Using PBE in GPAW 26.7.0, we looked for the strain along [010] under uniaxial stress at which the density of ZrHfO4 (Pmmn) equals 8.088 g/cm³ to within 0.004 g/cm³. Because runs can only be done at 0, +1, +2 and +3 %, the question has to be settled at one of these settings.

The search begins at 0 %, where the value is 8.113 g/cm³. Our current value is too high. Physics points the way here: stretching a crystal usually lowers its density. Following that, we moved to +2 % and obtained 8.057 g/cm³. Fitting a straight line through the two most recent results gives about +0.9 %, and the nearest setting, +1 %, yields 8.086 g/cm³. That is close enough to the target of 8.088 g/cm³, and no further runs are needed.